At which pressure does the band gap of CaClF (P4/nmm) reach 5.52 eV, within 0.01 eV? Calculations with PBEsol in VASP answer this. The available settings are limited to 0, 2.5, 5 and 10 GPa.

At 2.5 GPa, the first calculation gives 5.45 eV.
This is below the target. To learn which way to go, a second run is made at 5 GPa. It gives 5.39 eV.
A straight line through the last two runs reaches the target near -0.4 GPa. The nearest available setting is 0 GPa, which gives 5.52 eV.
The result is close enough to the target. No further runs are needed.